Out of 11 crystals that contain barium, we look for one with a band gap of 2.17 eV, within 0.20 eV, and compute the band gap one candidate at a time with r2SCAN in the unnamed plane-wave code.

Here is the volume per atom for each candidate, taken from earlier calculations.

| candidate | structure | volume per atom (Å³) |
|---|---|---|
| BaSrZrHfO6 | P2/m | 14.346 |
| Ba3Ca3GaBiO2 | P-4m2 | 27.090 |
| Ba2LuCu3O6 | P4/mmm | 14.527 |
| BaSn2 | CdI2 type | 35.929 |
| Ba2SbPO6 | Fm-3m | 13.194 |
| Ba3SiSe | P3m1 | 39.237 |
| Ba2GaIn3O8 | P3 | 18.408 |
| Ba2AlGa3O8 | P3 | 15.662 |
| BaSi2 | P6/mmm | 25.045 |
| BaAl4 | I4/mmm | 23.640 |
| Ba3ZrHf2O9 | P4/mmm | 14.674 |

Here the volume per atom helps us. For crystals that contain barium, earlier results show that a larger volume per atom mostly means a smaller band gap, so we pick candidates accordingly. The first candidate is Ba2AlGa3O8, which gives 3.93 eV. Too high. We move to a larger volume per atom and take BaAl4, whose volume per atom is 23.640 Å³. It gives 0.00 eV. We take a linear estimate through the last two results: a volume per atom of about 19.235 Å³. The best match left is Ba2GaIn3O8, at 18.408 Å³, which gives 2.13 eV. This crystal fits 2.17 eV, and the search ends here after three runs.